**Selecting from crystals of three elements by Debye temperature**

Target: a Debye temperature of 532.7 K within 20.0 K, among 14 crystals of three elements. Each candidate is calculated in turn with PET-MAD-S 1.6 in UPET.

The candidates with their known mean atomic mass:

```
candidate  structure  mean atomic mass (u)
TiMoSi2         Pmmm                  50.0
TaWMo4          Cmmm                 124.8
Hf2TiSi3       P-3m1                  81.5
ScTaH2          Pmmm                  57.0
ScGaAu        P6_3mc                 103.9
TaVC2            P-6                  64.0
Y5InN6          P2/m                  53.6
AlPtMo6         Pm-3                  99.7
Mg10GaTl          C2                  43.1
CaBe2N2        P-3m1                  17.2
HfSiC2         P-4m2                  57.6
TiVSi4          Amm2                  35.2
Ti2VC3        I4/mmm                  30.5
ZrMoC2        P4/mmm                  52.8
```

Previous results for crystals of three elements mostly pair a higher mean atomic mass with a lower Debye temperature, and candidates are chosen accordingly. Starting with CaBe2N2: Debye temperature 1058.8 K. Above the target, so a higher mean atomic mass is tried next. Hf2TiSi3, at 81.5 u, gives 318.8 K. A straight line through the last two results puts the target at a mean atomic mass of about 62.9 u. Nearest among those left is TaVC2 (64.0 u), giving 527.3 K. The search ends with TaVC2 at 527.3 K, meeting 532.7 K after three runs.